# Mn3RhN (Pm-3m): the pressure required for a given density

The pressure at which the density of Mn3RhN (Pm-3m) reaches 9.124 g/cm³, within 0.020 g/cm³, was determined by calculations with r2SCAN in VASP 6.6.1. Only 0, 3, 6 and 12 GPa are available as settings for these runs.

First, a run at 12 GPa was made, giving 9.373 g/cm³. It is known that pressure raises the density. With the current value too high, the search was therefore moved to 3 GPa, where 9.131 g/cm³ was found. With this result the target of 9.124 g/cm³ is reached within the tolerance, and the search was ended after two runs.